Among 14 crystals that contain nickel, the search looks for one whose shear modulus comes to 78.6 GPa, give or take 1.0 GPa, calculating candidates one by one with EAM in LAMMPS.

Previous calculations supply the starting point here, namely the volume per atom of each candidate:

| candidate | structure | volume per atom (Å³) |
|---|---|---|
| CoNi8Pt3 | Pmmm | 11.492 |
| NiPd2Pt2 | Cm | 13.996 |
| CoNi2Cu | P3m1 | 11.252 |
| Co3Ni3Pt | R3m | 11.548 |
| Fe4Co3Ni | Im-3m | 11.409 |
| NiCuAgPd | Cm | 14.031 |
| CoNi5Cu2 | Pm | 11.135 |
| Co3NiCu2 | C2/m | 11.295 |
| FeCo5NiPt | Immm | 11.336 |
| Co2Ni3Pd | P3m1 | 11.796 |
| FeCoNi2 | P-3m1 | 11.103 |
| Fe2Ni5Pt | Cmmm | 11.264 |
| NiPt3W | Cm | 14.616 |
| NiAu3 | Cu3Au type | 15.591 |

For crystals that contain nickel, previous calculations show that those with a larger volume per atom usually have a lower shear modulus, and the search makes use of this trend.

The search starts with Fe4Co3Ni, which gives 61.4 GPa. The value lies below the target. A smaller volume per atom is needed, and CoNi5Cu2, with 11.135 Å³, gives 77.9 GPa. That is within the tolerance, so this crystal is the one the search was looking for, found after two runs.